# Dependence of the density of B2PN (P-4m2) on strain along [001] under uniaxial stress

For B2PN (P-4m2), the strain along [001] under uniaxial stress is varied until the density lies within 0.004 g/cm³ of 3.000 g/cm³. The density at each setting is calculated with optB88-vdW in SIESTA 5.4.2. Runs are available only at 0, +1.5, +3 and +4.5 %.

At 0 %, the starting point, the result is 3.090 g/cm³. The last result is too high. Given that stretching a crystal usually lowers its density, the search continues with +1.5 %. The result there is 3.061 g/cm³. A linear estimate from the last two runs puts the target near +4.7 %. The closest setting available is +4.5 %, and it yields 3.001 g/cm³. This is within the tolerance, and the search ends.

The runs described above are summarized below in chronological order.

| strain (%) | density (g/cm³) |
|---|---|
| 0 | 3.090 |
| 1.5 | 3.061 |
| 4.5 | 3.001 |